Which strain along [0001] under uniaxial stress brings the volume per atom of GeSb2Te3Se (R3m) to 27.99 Å³? We accept results within 0.03 Å³. Each run is done with VASP at the PBEsol level. The list of possible settings is fixed: -2.4, -1.2, 0, +1.2 and +2.4 %. Runs at other settings are not possible.

The search begins at 0 %, with a result of 27.71 Å³. The search stands at a value that is too low. It is known that stretching a crystal usually gives it more volume. Following that, the next setting is +1.2 %. It gives 27.85 Å³. Drawing a straight line through the last two results gives about +2.4 %. The next run is at +2.4 %, the nearest option. The result is 28.00 Å³. This value is close enough to the target of 27.99 Å³. The search took three runs.